Which of 10 crystals of space group P-4m2 has a band gap of 1.740 eV, within 0.090 eV? We calculated the band gap one candidate at a time with PBE+rVV10L in VASP 6.6.1. Earlier calculations give the mean nearest-neighbour distance of each candidate, listed below.

```
candidate  mean nearest-neighbour distance (Å)
ZrHfO4                                  2.0729
MgZnO2                                  1.9848
HfNbO4                                  2.0631
LuTaN2F2                                2.0678
Ga2AsP                                  2.4100
HfSnO4                                  2.0498
In2AsP                                  2.6021
LuNbO4                                  2.0761
AlBP2                                   2.1208
ZnGeAs2                                 2.4564
```

In earlier results for crystals of space group P-4m2, the band gap was mostly smaller where the mean nearest-neighbour distance was larger. The search uses this as a guide.

The first candidate is LuNbO4, whose band gap comes out as 1.427 eV. The result is under the target, so the next choice was HfSnO4, with its smaller mean nearest-neighbour distance of 2.0498 Å. It gives 1.781 eV. The result falls within the tolerance, so this is the crystal the search was looking for.